## Locating a target formation energy among crystals that contain titanium

Among 11 crystals that contain titanium, one with a formation energy of -0.695 eV/atom to within 0.100 eV/atom is sought. Each candidate in turn is calculated with PBEsol in GPAW 26.7.0.

Earlier calculations give the mean nearest-neighbour distance of each candidate, as listed below.

```
candidate            mean nearest-neighbour distance (Å)
TiTaNb2 (P4mm)                                     2.810
TiSi3O8 (P3m1)                                     1.637
Ti2PdWSi4 (Pm)                                     2.432
Ti2Cu5AgMo2 (P4mm)                                 2.575
Hf5TiC2N4 (P-3m1)                                  2.235
ZrTiPb2O6 (P4/mmm)                                 2.140
TiNbCN (R3m)                                       2.147
TiRu2MoSi2 (Pmc2_1)                                2.458
Ti3Co3Si2Pb (P-62m)                                2.381
TiCu (R-3m)                                        2.661
BaSrZrTiO6 (Pmm2)                                  2.110
```

For crystals that contain titanium, previous results indicate that the formation energy is mostly higher where the mean nearest-neighbour distance is larger. The search uses this to select candidates.

TiNbCN is taken first, with a result of -1.210 eV/atom.

The result is too low. The next candidate therefore has a larger mean nearest-neighbour distance: Hf5TiC2N4, at 2.235 Å, which gives -1.590 eV/atom.

The value for Hf5TiC2N4 departs from the target, which the rule of thumb did not predict. The mean nearest-neighbour distance is thus not all that counts, and the search proceeds. Since the value is too low, TiRu2MoSi2 is chosen next for its larger mean nearest-neighbour distance of 2.458 Å. It yields -0.631 eV/atom.

With this result the search is complete after three runs, and this crystal is the one sought.